The question considered here is which biaxial strain in its plane gives ZnHgBr4 (single layer) an electron affinity of 5.031 eV, to within 0.010 eV. It is answered with SCAN calculations carried out in VASP 6.6.1. The set of settings at which calculations were possible is limited to 0, +1.2, +2.4 and +3.6 %.

The search begins at 0 %, where the value obtained is 4.834 eV. A value that is too low at an extreme setting leaves only one direction open. Accordingly, +2.4 % was examined next, and it gave 4.972 eV. Drawing a straight line through the two most recent results suggests about +3.4 %. The run is therefore made at +3.6 %, the nearest available setting, and yields 5.032 eV. With this result inside the tolerance, the search is complete after three runs.